# Matching a target volume per atom within a set of crystals of space group Cm

This search asks which of 14 crystals of space group Cm reaches a volume per atom of 27.2 Å³, with a tolerance of 0.5 Å³. The calculations use r2SCAN+D3(BJ) in VASP and treat the candidates one by one.

We already know the mean atomic mass for all candidates, and it is listed below.

```
candidate      mean atomic mass (u)
Al2GaTl3TeSe5                104.94
Ga4SeS3                       56.76
Ga2In4TeSe5                   93.43
Bi5SbTe4S5                   122.49
TaW3TeS7                      90.37
ZrHf2Te3Se2S                 113.45
Bi5SbTe8S                    147.97
Ta2W2TeSe7                   117.50
NaHf2HO5                      51.22
Bi2Sb4Te8Se                  133.65
As2Te2S                       87.42
HfSn2Se4S2                    88.43
BiAs3Te5Se                   115.07
Bi2Sb2Te5S                   133.15
```

Earlier work on crystals of space group Cm shows a trend that helps here, since a higher mean atomic mass tends to come with a larger volume per atom. Following this trend, we can pick the next candidate more sensibly. A first calculation for Al2GaTl3TeSe5 gives 28.7 Å³. The result is too high. Following our rule, we turn to Ga2In4TeSe5, which has a lower mean atomic mass of 93.43 u, and obtain 28.8 Å³. With Ga2In4TeSe5, the value went the wrong way, so the mean atomic mass cannot be the only thing that counts. The search goes on. Since the result is too high, the next candidate should have a lower mean atomic mass. As2Te2S, at 87.42 u, gives 26.9 Å³. Since this result falls within the tolerance, we have found the crystal that matches 27.2 Å³, after three runs.